The biaxial strain in the (001) plane that brings the band gap of K2SnBr6 (P4/mnc) to 3.29 eV ± 0.01 eV is sought, using PBE0@PBE in GPAW 26.7.0. Before the calculations, each structure was relaxed with PBE. Calculations can be set up at -2.4, -1.2, 0, +1.2 and +2.4 % and at no other settings.

Starting at 0 % gives 3.33 eV.

The value is above target. To find the direction, the next run is at -2.4 %: 3.38 eV.

The last two runs, joined by a straight line, meet the target at roughly +1.9 %. The next run is at +2.4 %: 3.29 eV.

This is close enough to 3.29 eV. The search is complete.